For TaB2 (P6/mmm), we need the share of Ta replaced by V at which its maximum zone-centre vibration frequency comes to 841.4 cm⁻¹ within 10.0 cm⁻¹. We find it with PBEsol runs in Quantum ESPRESSO 7.5. Only the settings 0, 33.3, 66.7 and 100 % are available for runs.

Starting at 0 %, the calculation yields 820.1 cm⁻¹. Because the first run already sat at one end of the range and came out too low, the search can only move to one side. With 66.7 %, the result is 929.5 cm⁻¹.

The target lies between the results at 0 % and 66.7 %, so the next run is at 33.3 %. It gives 879.4 cm⁻¹. Neither 0 % nor 33.3 %, which are neighbours among the available settings, gives a result within the tolerance, although 841.4 cm⁻¹ lies between the two. Of these, 0 % is closer, with 820.1 cm⁻¹. A linear estimate places the target near 12 %.